This record follows a search through 9 crystals that contain indium for a band gap of 7.849 eV, within 0.090 eV. Each candidate is calculated in turn with G0W0@PBE, using VASP. The crystal structures were relaxed beforehand with a different method, LDA.

Each candidate's mean atomic mass is known in advance and appears in the table below.

| candidate | structure | mean atomic mass (u) |
|---|---|---|
| Al3GaIn2N6 | P3m1 | 38.70 |
| In3BN4 | Cm | 51.41 |
| YScGaInN4 | P2/m | 46.80 |
| AlInO3 | R32 | 37.96 |
| NaInF4 | R-3m | 35.63 |
| AlGaIn2O6 | R3 | 42.23 |
| AlGa2InO6 | R3 | 37.72 |
| ScGaIn2O6 | R3 | 44.03 |
| LiInO2 | P6_3/mmc | 38.44 |

Earlier results for crystals that contain indium show that those with a higher mean atomic mass mostly have a smaller band gap. This guides the choice of the next candidate.

The first candidate is Al3GaIn2N6, whose band gap comes out at 3.006 eV.

Too low. Moving to a lower mean atomic mass, the search takes NaInF4, at 35.63 u, which returns 7.828 eV.

This crystal is the one the search was for. It took two runs to find it.